## Finding the biaxial strain in the (10-10) plane that gives Fe (hcp) the wanted minimum optical phonon frequency

The question here is at which biaxial strain in the (10-10) plane the minimum optical phonon frequency of Fe (hcp) reaches 120.84 cm⁻¹, within 2.00 cm⁻¹. I answer it with calculations using SevenNet-0 in SevenNet. Runs are possible only at the following settings: 0, +0.75, +1.5 and +2.25 %.

At 0 % the result is 141.05 cm⁻¹.
The starting point was the extreme setting, and the value it produced was too high. Because no setting lies further out, the remaining candidates are all on one side. Running +1.5 % gives 119.83 cm⁻¹.
With this result inside the tolerance, the search is complete after two runs.